## Selection by electron affinity among films that contain sulfur

Which of 13 films that contain sulfur has an electron affinity of 3.089 eV, within 0.070 eV? To answer this, the electron affinity is computed for each candidate in turn, with HSEsol in VASP. Structural relaxation preceded these calculations and was performed with PBE.

Values of band gap from earlier calculations are available for all candidates and are given below.

```
candidate        crystal structure                    film  band gap (eV)
Cu2SnS3(010)                    Cc                   5.8 Å           0.87
CuBiSCl2(100)                 Cmcm                   8.0 Å           1.97
Cu6Ag2SO3(0001)                  –  12 Å, S at the surface           2.14
SnPb4SeS4(100)                I4mm                   8.5 Å           1.73
GaCuS2(110)                  I-42d                   7.6 Å           2.49
PdPtS2(100)                   P2/m                   9.2 Å           1.11
CdHgSeS(11-20)                P3m1                   4.3 Å           2.66
Rh2S3(0001)                   R-3c                   7.9 Å           0.77
PbSnS2(11-20)                 R-3m                   8.4 Å           1.66
Al2S3(10-11)                  R-3c                   7.5 Å           3.61
Zn3Se2S(10-10)              P6_3mc                   3.4 Å           3.33
Mg2SeS(11-20)                 P3m1                  10.3 Å           3.82
CdS(110)               zinc blende                  16.5 Å           2.24
```

Earlier results for films that contain sulfur show that a larger band gap mostly goes with a smaller electron affinity. This tendency guided the choice of candidates.

The search begins with Al2S3(10-11), which gives 3.933 eV. This result is too high, so a crystal with a larger band gap is taken next: Mg2SeS(11-20), with 3.82 eV. It gives 3.116 eV. This crystal is therefore the one sought.